Suppose we need a crystal with a band gap of 4.5 eV, within 0.2 eV, from a set of 13 crystals of four elements. Calculations with PBE in CP2K 2026.2 are done for one candidate after another. Before these calculations, all structures were relaxed with r2SCAN. We already know the mean atomic mass of every candidate, as the table below shows.

```
candidate	structure	mean atomic mass (u)
AlGaIn4N6	Cm	53
Ta3Nb2WC6	P-62m	82
Si2GeSnO8	P3m1	31
NaLaZr2O6	Amm2	44
ZrHfTiSe6	P3m1	88
WPb2TeO8	I-4	71
Sr2ScNbO6	P4/mmm	41
ZrHfTi2O8	Cm	41
HfSi2GeO8	P3m1	36
Mn2Cd4Se3S3	P3m1	74
YScSi2O7	C2/m	27
NaLaTi2O6	Fm-3m	35
ScZrInC	P-6m2	66
```

The choice is guided by a trend seen in earlier results for crystals of four elements: a higher mean atomic mass mostly comes with a smaller band gap.

We begin with HfSi2GeO8, which gives 4.1 eV.

Since the result is too low, we move to NaLaTi2O6, whose mean atomic mass of 35 u is lower. Its result is 1.7 eV.

Here the rule of thumb fails: NaLaTi2O6 lies further from the target, which shows that the mean atomic mass is not the only factor. Since the result is too low, we move to YScSi2O7, whose mean atomic mass of 27 u is lower. Its result is 4.6 eV.

The result for YScSi2O7, 4.6 eV, is within the tolerance, so the search ends here after three runs.